At which volume per atom does HgTe (rock salt) reach a pressure of -3.1 GPa, within 0.5 GPa? I worked this out with PBE+D3(BJ) calculations in the unnamed plane-wave code. Keep in mind that the calculations can only be done at 24.235, 25.061, 25.887, 27.539, 29.136, 29.192, 30.293 and 32.157 Å³.

The first run, at 24.235 Å³, gave 9.9 GPa. With the current value too high, and given that a smaller volume means a higher pressure, the sensible next step was 25.887 Å³. It produced 4.0 GPa. Going by a straight line through the last two points, about 27.875 Å³ should hit the target. The nearest setting, 27.539 Å³, gave 0.0 GPa. A straight line through the last two runs reaches the target at about 28.819 Å³. The nearest setting available is 29.136 Å³, which gave -1.5 GPa. The last two runs, joined by a straight line, point to roughly 30.839 Å³. I used 30.293 Å³, the closest available, and it gave -4.1 GPa. The results at 29.136 Å³ and 30.293 Å³ bracket the target, so 29.192 Å³ came next. That gave -2.8 GPa. Since that falls inside the tolerance, no further runs were needed. In total it took six runs.